# Locating a chosen effective electron mass among crystals that contain carbon

Which of 11 crystals that contain carbon has an effective electron mass of 0.448 mₑ, within 0.030 mₑ? To find out, the effective electron mass is calculated with PBEsol in VASP for one candidate at a time. As a starting point, the minimum direct gap of each candidate is taken from earlier calculations and shown in the table.

```
candidate,minimum direct gap (eV)
NaAsCO (R3m),3.01
Ge2PbC3 (P3m1),0.74
K2CaC2O6 (R-3m),4.40
GeC5 (P3m1),2.48
CaCdC2O6 (R-3),4.34
Si2SnCO8 (P-4m2),3.20
TiSi2C3 (P6_3mc),1.10
RbCdHCO3 (P-6m2),0.93
BaZnCO3F2 (P6_3/m),4.99
ScIn3C3 (P6_3/mmc),0.42
Al2CS (R3m),1.68
```

Previous results for crystals that contain carbon indicate that a larger minimum direct gap mostly comes with a larger effective electron mass. Candidates are chosen with this in mind.

We begin with K2CaC2O6, which gives 0.919 mₑ.

The result lies above the target. The next candidate therefore has a smaller minimum direct gap, namely Al2CS at 1.68 eV, and gives 0.317 mₑ.

A straight line through the last two results puts the target at a minimum direct gap of about 2.27 eV. Of the crystals left, GeC5 comes nearest, at 2.48 eV, and gives 0.452 mₑ.

This crystal is the one sought, and the search ends after three runs.